### Pressure required for a target mean nearest-neighbour distance in TaPtIrW (Pmm2)

To find the pressure giving TaPtIrW (Pmm2) a mean nearest-neighbour distance of 2.7218 Å (tolerance 0.0020 Å), a series of PBEsol calculations was run in VASP. Settings other than 0, 4, 8 and 12 GPa cannot be run.

The search starts at 0 GPa, with a result of 2.7453 Å. So far the value is too high. It is known that pressure usually brings the atoms closer together. The next setting is therefore 4 GPa, which gives 2.7350 Å. A straight line through the last two runs reaches the target at about 9.1 GPa. The nearest available setting is 8 GPa, which gives 2.7253 Å. Continuing in the same direction, a run at 12 GPa gives 2.7161 Å. No setting satisfies the tolerance. The neighbouring settings 8 GPa and 12 GPa bracket the target of 2.7218 Å, and of these 8 GPa comes closest, with 2.7253 Å. Interpolating linearly between them places 2.7218 Å at about 9.5 GPa.